Tuning the mean nearest-neighbour distance of GaInP2 (P3m1) by biaxial strain in the (0001) plane

The question here concerns GaInP2 (P3m1): for what biaxial strain in the (0001) plane is its mean nearest-neighbour distance equal to 2.4313 Å, within 0.0020 Å? I address it with GFN1-xTB, as implemented in tblite 0.8.0. Calculations are available only at the following settings: -4.5, -3, -1.5 and 0 %.

The run at 0 %, with which I began, gives 2.4707 Å. The value so far is too high. Since stretching a crystal usually moves its atoms apart, I move to -1.5 %, which gives 2.4596 Å. The straight line through the previous two results meets the target near -5.3 %. I chose -4.5 % as the closest setting and obtained 2.4305 Å. This meets the target of 2.4313 Å within the tolerance, which concludes the search.